At what strain along [001] under uniaxial stress does AlGaInSb3 (Cm) reach a uniaxial stress of 1.63 GPa, to within 0.10 GPa? Calculations with PBEsol in the unnamed code answer this. The set of possible runs is fixed: -3, -1.5, +1.5 and +3 %.

The first run, at −1.5 %, gives −0.71 GPa. The current value is too low. It is known that more stretching needs more tensile stress, so +1.5 % is the sensible next step. The run at +1.5 % gives 0.76 GPa.

A straight line through the last two runs reaches the target at about +3.3 %. The nearest available setting is +3 %, which gives 1.56 GPa. This meets the target of 1.63 GPa within the tolerance, so no further runs are needed.